At what strain along [010] under uniaxial stress does the mean nearest-neighbour distance of Ti3TaSi2Ge2 (Pmmm) come to 2.585 Å (within 0.001 Å)? To find out, we ran MACE-MPA-0 calculations in MACE. Runs can only be done at the following settings: 0, +1.5, +3 and +4.5 %.

The first result, at 0 %, is 2.606 Å.

The first run already used the setting at one end of the range, and the result came out too high. That leaves only the settings on one side, so the next run uses +3 %, which gives 2.591 Å.

A linear estimate from the last two runs gives about +4.2 %. The nearest setting we can use is +4.5 %, and it gives 2.585 Å.

This falls inside the tolerance, so the search is finished.

For reference, this is the full list of runs, oldest first:

<table>
<tr><th>strain (%)</th><th>mean nearest-neighbour distance (Å)</th></tr>
<tr><td>0</td><td>2.606</td></tr>
<tr><td>3</td><td>2.591</td></tr>
<tr><td>4.5</td><td>2.585</td></tr>
</table>